### Shear strain between [100] and [001] as a means of setting the mean nearest-neighbour distance of Si5Ge (Imm2)

At which shear strain between [100] and [001] does the mean nearest-neighbour distance of Si5Ge (Imm2) come to 2.3611 Å, to within 0.0006 Å? Calculations with PET-MAD-S 1.6 in UPET are used to answer this. Calculations are available only at the following settings: 0, +1.2, +2.4 and +3.6 %.

Starting at +1.2 %, the value obtained is 2.3593 Å. Being too low, this value calls for a second run, since the direction cannot be inferred from one point. At +3.6 % the result is 2.3490 Å.

As the last step increased the distance from the target, the direction is reversed and a run at 0 % follows. It yields 2.3614 Å. This value meets the target of 2.3611 Å within the tolerance, which concludes the search. By interpolation between the results, the setting for exactly 2.3611 Å is estimated at about +0.17 %.